Candidates: 11 crystals of space group P-6. Wanted: a maximum zone-centre phonon frequency without LO shift of 656 cm⁻¹, tolerance 20 cm⁻¹. The maximum zone-centre phonon frequency without LO shift is computed candidate by candidate with PBEsol in the unnamed code.

Earlier calculations give the mean nearest-neighbour distance for every candidate. These values are listed here.

```
candidate   mean nearest-neighbour distance (Å)
TiTaVN3                                    2.00
Ca3Ag3Sb2P                                 2.82
Ca3Ag3Bi2P                                 2.83
TaVN2                                      1.97
Ca3Ag3As2P                                 2.75
TaNbC2                                     2.15
NbVN2                                      2.11
ZrTaVN3                                    2.09
Ta2VN3                                     2.04
TaReMoP3                                   2.44
Pt6SiGe2                                   2.46
```

Earlier results for crystals of space group P-6 show a trend. Those with a larger mean nearest-neighbour distance mostly have a lower maximum zone-centre phonon frequency without LO shift. This guides the choice of the next candidate.

First: Ta2VN3. Result: 699 cm⁻¹. The result is above the target. NbVN2 has a larger mean nearest-neighbour distance (2.11 Å) and is tried next. It gives 664 cm⁻¹. This is the crystal the search was for. The search ends.